# Search of crystals of space group Cm that contain arsenic for a wanted minimum optical phonon frequency

To find a crystal among 9 crystals of space group Cm that contain arsenic with a minimum optical phonon frequency of 36.74 cm⁻¹ (within 1.00 cm⁻¹), I calculated candidates one at a time using PET-OMat-S in UPET 0.3.1.

Here is the bulk modulus for each candidate, taken from earlier calculations:

| candidate | bulk modulus (GPa) |
|---|---|
| AlGa2As2N | 80.62 |
| Al3InBi3As | 42.13 |
| Ga5Sb4As | 46.09 |
| BiAsSe4 | 28.63 |
| AlGa2As3 | 61.86 |
| AlIn4Sb2As3 | 45.40 |
| Ga5SbAs4 | 55.22 |
| Ga3In4AsP6 | 62.52 |
| In5Sb2As2P | 44.05 |

To pick the next candidate, it helps that earlier results for crystals of space group Cm that contain arsenic show the minimum optical phonon frequency mostly rising with the bulk modulus: a higher bulk modulus tends to mean a higher minimum optical phonon frequency. The first candidate is Ga5SbAs4, and its minimum optical phonon frequency comes out as 54.94 cm⁻¹. With the last result too high, Al3InBi3As follows (bulk modulus 42.13 GPa, which is lower), and it gives 24.17 cm⁻¹. A straight line through the last two results puts the target at a bulk modulus of about 47.48 GPa. Of those left, Ga5Sb4As comes nearest (46.09 GPa), and it gives 49.67 cm⁻¹. From a linear estimate, the target should be near a bulk modulus of 44.08 GPa. Among the remaining crystals, In5Sb2As2P (44.05 GPa) is closest and gives 37.25 cm⁻¹. Close enough: this is the crystal that was wanted.